Selecting one of the crystals of space group Cmc2_1 by its minimum direct gap

The search looks among 9 crystals of space group Cmc2_1 for one with a minimum direct gap of 5.50 eV, within 0.20 eV. Each candidate is calculated in turn with r2SCAN in VASP. All structures were first relaxed with PBE. The values were then calculated on these structures.

Each candidate's mean atomic mass is known beforehand, as listed below.

| candidate | mean atomic mass (u) |
|---|---|
| Cs2PbO3 | 87 |
| ScIn2N3 | 53 |
| LaTaO4 | 64 |
| Ge2N2O | 38 |
| Rb2PbO3 | 71 |
| Al2InP3 | 44 |
| CaMgF4 | 23 |
| ScNbO4 | 34 |
| K2PbO3 | 56 |

For crystals of space group Cmc2_1, earlier results link a higher mean atomic mass with a smaller minimum direct gap in most cases. The choice of the next candidate followed this rule. The search begins with CaMgF4, which gives 7.41 eV. This is too high. A crystal with a higher mean atomic mass is next. This is Al2InP3, with a mean atomic mass of 44 u. It gives 2.31 eV. A straight line through the two latest results points to a mean atomic mass near 31 u. ScNbO4 has a mean atomic mass of 34 u, the closest among those left. The result is 3.30 eV. Of the values computed in three runs, the one for CaMgF4 (7.41 eV) came closest. By those results and the search rule, the wanted crystal should have a mean atomic mass between 23 u and 34 u. No untried candidate falls there, so the search ends without a result.